**Matching a desired density within crystals of the CsCl type that contain cobalt**

This search goes through 12 crystals of the CsCl type that contain cobalt to find a density of 8.1 g/cm³ within 0.2 g/cm³. The calculations use MACE-MPA-0 in MACE, one candidate at a time. The table gives the known mean atomic mass for every candidate.

| candidate | mean atomic mass (u) |
|---|---|
| HfCo | 118.71 |
| CoGe | 65.78 |
| NbCo | 75.92 |
| CoPd | 82.68 |
| CoRh | 80.92 |
| VCo | 54.94 |
| CoPt | 127.01 |
| CoAg | 83.40 |
| TiCo | 53.40 |
| MnCo | 56.94 |
| CoNi | 58.81 |
| BeCo | 33.97 |

Among crystals of the CsCl type that contain cobalt, a higher mean atomic mass mostly goes with a higher density. This is known from earlier results. We use it to choose the next candidate. Candidate 1 is CoPd. Its density is 10.0 g/cm³. This result is too high, so the next candidate should have a lower mean atomic mass. It is CoNi, with a mean atomic mass of 58.81 u, and gives 8.8 g/cm³. Drawing a straight line through the last two results gives a mean atomic mass near 44.89 u. TiCo, with a mean atomic mass of 53.40 u, is the nearest candidate left and yields 6.7 g/cm³. Too low a result calls for a higher mean atomic mass. The candidate MnCo, at 56.94 u, gives 8.0 g/cm³. This crystal meets the target within the tolerance. The search is complete.